### How the pressure must be set to reach the wanted effective hole mass in Se2C (Pa-3)

Problem: at which pressure does the effective hole mass of Se2C (Pa-3) reach 0.816 mₑ, to within 0.020 mₑ? This is answered by calculations with HSE06 in VASP 6.6.1. Structural relaxation had been carried out beforehand with r2SCAN+rVV10. The available settings are 0, 0.5, 1, 1.5 and 2 GPa. Runs cannot be performed anywhere else.

Starting at 1 GPa, the calculation gives 0.924 mₑ. This is too high, and one run does not show which way to go, so a second run is made at 0 GPa. It gives 1.128 mₑ. A linear estimate from the last two runs puts the target near 1.53 GPa. We take the closest setting, 1.5 GPa, and obtain 0.862 mₑ. The step was in the correct direction yet fell short, so we move further, to 2 GPa, and obtain 0.812 mₑ. That lies within the tolerance, and the search is complete after four runs.

All the runs mentioned so far are given in the table below, in the order of calculation.

| pressure (GPa) | hole mass (mₑ) |
|---|---|
| 1 | 0.924 |
| 0 | 1.128 |
| 1.5 | 0.862 |
| 2 | 0.812 |